The aim here is to find the pressure that gives In2B2AsN3 (Cm) a density of 6.120 g/cm³, within 0.020 g/cm³. I ran the calculations with PET-MAD-S 1.6 in UPET 0.3.1. Runs can be done at 0, 2.5, 5, 7.5 and 10 GPa and at no other setting.

I began with a run at 0 GPa and got 6.005 g/cm³. The current value is too low. Pressure raises the density, so I chose 5 GPa as the next setting. It gave 6.226 g/cm³. Following a straight line through the last two runs leads to about 2.6 GPa. The nearest available setting, 2.5 GPa, gave 6.120 g/cm³. Since this lies within the tolerance, no further runs were needed. The search took three runs in total.